MACE 0.3.16 calculations with MACE-MPA-0 guide the search. The target is a Debye temperature of 257.7 K for AlGa4Sb5 (Imm2), within 3.0 K. We vary the share of Sb replaced by As. Our data set gives results at 40, 60, 80 and 100 % only.

The first run, at 80 %, gives 283.4 K. This is above the target. We do not yet know the direction, so a second run at 40 % follows. It yields 256.3 K. This lies within the tolerance of the target, so the search ends.